## Finding the pressure that gives MoN2 (P6_3/mmc) a target lattice thermal conductivity at 300 K

We search for the pressure at which the lattice thermal conductivity at 300 K of MoN2 (P6_3/mmc) reaches 145.7 W/(m K) within 2.0 W/(m K), computing each run with PBEsol in VASP. We restrict the calculations to the settings 0, 5, 10, 15 and 20 GPa, since the setup admits no others.

We start at 20 GPa and obtain 168.3 W/(m K). The first run uses the outermost setting and returns a value that is too high, so every remaining candidate lies on one side of it. The next run uses 15 GPa and gives 157.5 W/(m K). The last two runs define a line that meets the target at roughly 9.5 GPa. We take the nearest setting, 10 GPa, and get 145.3 W/(m K). With this result inside the tolerance around the target of 145.7 W/(m K), the search concludes after three runs.